Using UPET 0.3.1 with PET-OMat-S, maximum zone-centre phonon frequency without LO shift is calculated candidate by candidate to find which of 9 crystals of space group P-3m1 that contain silver reaches 337.0 cm⁻¹ within 8.0 cm⁻¹.

Previously calculated values of the volume per atom for all candidates are collected in the table that follows.

```
candidate     volume per atom (Å³)
Ag2Pb3                      27.649
NiAg                        14.361
LiAgSi2B2                   13.681
AlAgTe2                     25.451
Cd3Ag2Au3Pd4                17.598
InAg3                       19.436
In3Ag2                      23.982
Ga3Ag2                      19.405
Al3Ag2                      18.292
```

Guided by earlier results for crystals of space group P-3m1 that contain silver, in which a larger volume per atom mostly accompanies a lower maximum zone-centre phonon frequency without LO shift, the search picks candidates accordingly. Starting with LiAgSi2B2 yields 774.8 cm⁻¹. A larger volume per atom is needed, and In3Ag2 (23.982 Å³) is calculated next, returning 145.2 cm⁻¹. Next comes InAg3, whose volume per atom of 19.436 Å³ is closest to the linear estimate of 20.844 Å³. Its result is 154.1 cm⁻¹. Since the value is too low, NiAg is tried next, having a smaller volume per atom of 14.361 Å³. It yields 252.7 cm⁻¹. The search concluded without a match. Based on the results obtained and the rule guiding the selection, the desired crystal should have a volume per atom between 13.681 Å³ and 14.361 Å³, yet none of the remaining untried candidates falls within this range. The closest computed value, 252.7 cm⁻¹, was found for NiAg.